## Crystals of space group P-6m2: crystal with a given density

Target: a density of 6.51 g/cm³ within 0.20 g/cm³. Candidates: 12 crystals of space group P-6m2. Calculations: PBEsol, GPAW 26.7.0, one at a time. The table gives the known mean atomic mass of each candidate.

```
candidate	mean atomic mass (u)
Sc2PtSnO6	50
La2Be3Sb4	88
NbIr6W	179
SiGe	50
YGaRu3Bi	112
Ni2SnBi	111
K2Hg2SbP	105
Li2CuAgS2	42
Ti4ZnGeC2	44
Ti4AlGaC2	39
ZrGeN2	48
In7Sb	116
```

Among crystals of space group P-6m2, a higher mean atomic mass has mostly gone with a higher density in earlier results. The choice of candidate follows this trend.

Starting with Ti4AlGaC2, the density comes out as 4.80 g/cm³. The result falls short of the target. Next: Sc2PtSnO6, whose mean atomic mass is higher (50 u). Result: 6.63 g/cm³. The target is 6.51 g/cm³, and this crystal meets it. Total: two runs.